Problem: which of 10 crystals that contain nitrogen has a mean nearest-neighbour distance of 2.24 Å, within 0.01 Å? The mean nearest-neighbour distance is calculated with PBEsol in VASP 6.6.1, one candidate at a time. For all candidates, the mean atomic mass is given below:

\begin{tabular}{lr}
\hline
candidate & mean atomic mass (u) \\
\hline
Al2InN3 (C2/m) & 35.1 \\
ZrNb2N3 (C2/m) & 53.2 \\
Al3Ga3PN5 (Cm) & 32.6 \\
TaVCN (P3m1) & 64.5 \\
Nb3B3N8 (P-6) & 30.2 \\
Zr3InCN3 (P4/mmm) & 55.3 \\
CsRbRe2N4F4 (C2) & 60.2 \\
Ti2N (rutile) & 36.6 \\
Ga4As2PN (I-42m) & 59.2 \\
Hf4NbC3N2 (Imm2) & 87.1 \\
\hline
\end{tabular}

For crystals that contain nitrogen, earlier results suggest that a higher mean atomic mass mostly comes with a larger mean nearest-neighbour distance. The candidates are picked with this in mind.

1. Starting with Al3Ga3PN5, the result is 1.94 Å.
2. To bring the value up, CsRbRe2N4F4 is taken next, since its mean atomic mass is higher (60.2 u). The result is 2.00 Å.
3. Too low. Next is Hf4NbC3N2, chosen for its higher mean atomic mass of 87.1 u, and it gives 2.24 Å.

The search therefore ends here, after three runs, with the crystal that reaches 2.24 Å.